## A search of crystals of space group P3m1 that contain sulfur for a specified elastic constant C33

The task was to identify which of 17 crystals of space group P3m1 that contain sulfur has an elastic constant C33 of 79.2 GPa within 2.0 GPa. The elastic constant C33 was computed successively for individual candidates with PET-OMAD-S+D3(BJ) in UPET.

For each candidate, the mean nearest-neighbour distance is already available from earlier calculations and is given in the table below.

```
candidate    mean nearest-neighbour distance (Å)
W4TeS7                                      2.42
W2Mo2TeSe6S                                 2.50
W2Mo2TeS7                                   2.41
MgZn5Te3S3                                  2.43
Mg6TeSe3S2                                  2.50
Al3GaTe2SeS                                 2.48
ZnCd2HgS4                                   2.43
MgBeHgS3                                    2.25
Zn2Cd4Se3S3                                 2.45
Zn6TeSe3S2                                  2.37
ZnHgS2                                      2.35
Zn3Te2S                                     2.45
MgZn2SeS2                                   2.33
MgCdHgS3                                    2.46
Cd3Te2S                                     2.64
Cd4SeS3                                     2.51
Mg2ZnCdS4                                   2.39
```

For crystals of space group P3m1 that contain sulfur, earlier results indicate that the elastic constant C33 is mostly lower where the mean nearest-neighbour distance is larger. The search made use of this relation. The calculation for ZnCd2HgS4, taken first, gives 112.8 GPa. The value lies above the target. The next candidate, Cd4SeS3, has a larger mean nearest-neighbour distance of 2.51 Å and gives 94.8 GPa. To lower the result, we selected a crystal with a larger mean nearest-neighbour distance: Cd3Te2S, at 2.64 Å. Its calculation yields 80.0 GPa. The result lies within the tolerance, and this crystal is therefore the one sought.